I wanted one of 13 crystals that contain gallium with a minimum direct gap of 1.34 eV, within 0.09 eV. The candidates were calculated one by one with HSE06 in VASP. For the geometries, I used structures that had already been relaxed with r2SCAN, a different method.

The table lists the mean atomic mass of each candidate, which was known beforehand:

```
candidate,mean atomic mass (u)
AlGa2InP4 (Amm2),50.6
Ga2Se2S (Imm2),65.9
GaInO3 (C2/m),46.5
Mg2GaCuSe4 (I-42m),62.2
Ga3AsP2 (Imm2),57.7
Ga2In3Sb5 (C2),109.3
GaBAsP (Pmm2),46.6
Ga2InAs2P (Imm2),72.5
Ga4AsP3 (P-43m),55.8
GaIn3As4 (R3m),89.2
Al7GaP8 (Pm),31.6
LaSc6GaN8 (C2/m),36.9
Sc5GaN6 (P-6m2),31.5
```

What helps here is that, in earlier results for crystals that contain gallium, a higher mean atomic mass has mostly come with a smaller minimum direct gap. So the mean atomic mass can guide which one to check.

The first calculation is for Al7GaP8. It gives 2.60 eV. That's above the target. Next is Mg2GaCuSe4, whose mean atomic mass is higher at 62.2 u, and it gives 2.22 eV. That's too high, so next is a crystal with a higher mean atomic mass: GaIn3As4, at 89.2 u. It gives 0.32 eV. From the last two results, a linear estimate gives a mean atomic mass of about 74.7 u. Of the remaining crystals, Ga2InAs2P is nearest with 72.5 u. Its result is 1.32 eV. This one meets the target of 1.34 eV, so the search ends here after four runs.